MnCdCl4 (single layer), film height. Want 2.791 Å, within 0.008 Å. Will scan biaxial strain in its plane. PBEsol calculations in Quantum ESPRESSO. Settings are limited to 0, +1.2, +2.4 and +3.6 %. Other values cannot be run.

Started at 0 %. Result: 2.839 Å. The first run used the setting at one end of the range. Its value was too high. Only settings on one side are left, so +2.4 % is next. It gives 2.738 Å. A line through the last two points hits the target near +1.1 %. Closest option is +1.2 %. Got 2.788 Å. This is within the tolerance of the target. The search ends.